We have 10 crystals of space group R32 and want one whose band gap is 1.40 eV, give or take 0.10 eV. We calculate the band gap for one candidate after another with HSE06 in VASP. Before these calculations, we relax the crystal structures with a different method, PBE. Here is the mean atomic mass for all the candidates, known before we begin:

\begin{tabular}{lr}
\hline
candidate & mean atomic mass (u) \\
\hline
GaInO3 & 47 \\
CeGa2PbO6 & 58 \\
LaSc2BO6 & 34 \\
AlInO3 & 38 \\
BaZrAl2O6 & 38 \\
K3ZnHg2Sb3 & 105 \\
CaZrAl2O6 & 28 \\
SrZrAl2O6 & 33 \\
SiPbO3 & 57 \\
BaSc2B2O7 & 30 \\
\hline
\end{tabular}

If we look at earlier results for crystals of space group R32, a higher mean atomic mass mostly comes with a smaller band gap. We choose the next candidate with that in mind.

We begin with AlInO3 and get 3.98 eV. Too high. We move to a higher mean atomic mass and take CeGa2PbO6, whose mean atomic mass is 58 u. It gives 1.45 eV. This crystal fits 1.40 eV, and the search ends here after two runs.